**Screening crystals of three elements by mean nearest-neighbour distance**

The goal here is to find, among 12 crystals of three elements, a crystal with a mean nearest-neighbour distance of 2.0575 Å, within 0.0300 Å. Each candidate is calculated separately with MACE-MPA-0 in MACE.

The table below lists the mean atomic mass of each candidate, which is already known.

| candidate | structure | mean atomic mass (u) |
|---|---|---|
| Ge5SeS4 | Immm | 57.04 |
| Ge3SnO8 | C2/m | 38.72 |
| TaRuSe4 | P2_1/c | 99.65 |
| CsTlI3 | cubic perovskite | 143.60 |
| Ca3AsN | Pm-3m | 41.83 |
| Mg2Cd3O5 | I-4m2 | 46.58 |
| Ga2SbN | P3m1 | 68.80 |
| Ta2AlN3 | P-6 | 71.82 |
| Fe12PdPt3 | I4/mmm | 85.11 |
| K6Si2O7 | P2_1/c | 26.85 |
| V3Mn3Si2 | Pm | 46.73 |
| Sc4GaIn | P-6m2 | 60.73 |

Earlier results for crystals of three elements show that those with a higher mean atomic mass mostly have a larger mean nearest-neighbour distance. We use this to guide the choice of the next candidate.

First, we calculate Sc4GaIn. The result is 2.9383 Å. The value lies above the target. We therefore choose a crystal with a lower mean atomic mass, namely K6Si2O7 (26.85 u), which gives 2.0814 Å. After two runs, we have found a match: K6Si2O7, with 2.0814 Å.